# Screening of films with (110) faces for a target electron affinity

Among 11 films with (110) faces, the aim was to find one with an electron affinity of 2.8 eV, within 0.1 eV. Each candidate was calculated separately with PBE in VASP 6.6.1. All crystals had first been relaxed with PBEsol, and these structures were then used for the calculations.

The table below lists the band gap of each candidate, taken from earlier calculations.

| candidate | crystal structure | film | band gap (eV) |
|---|---|---|---|
| HgTe(110) | – | 12 Å, Te at the surface | 0.4 |
| BeO(110) | P4_2/mnm | 4.9 Å | 5.1 |
| GaInP2(110) | I-42d | 6.0 Å | 0.6 |
| CuCl(110) | zinc blende | 13.1 Å | 1.2 |
| InN(110) | zinc blende | 3.5 Å | 1.2 |
| SiO2(110) | C222_1 | 13.1 Å | 1.7 |
| ZnGeP2(110) | I-42d | 7.7 Å | 0.7 |
| SnSeS(110) | Imma | 13.3 Å | 0.5 |
| BP(110) | zinc blende | 6.4 Å | 0.6 |
| Lu2Si2O7(110) | C2/m | 15.8 Å | 4.2 |
| Mg3Zn2O5(110) | I4/mmm | 4.2 Å | 2.1 |

Among films with (110) faces, a larger band gap had mostly come with a smaller electron affinity in earlier results, so this trend was followed when picking candidates. For the first candidate, Lu2Si2O7(110), the electron affinity was 2.4 eV. This was too low, so a crystal with a smaller band gap was chosen next: Mg3Zn2O5(110), whose band gap was 2.1 eV. It gave 2.8 eV. This was the crystal that was being looked for, so the search ended.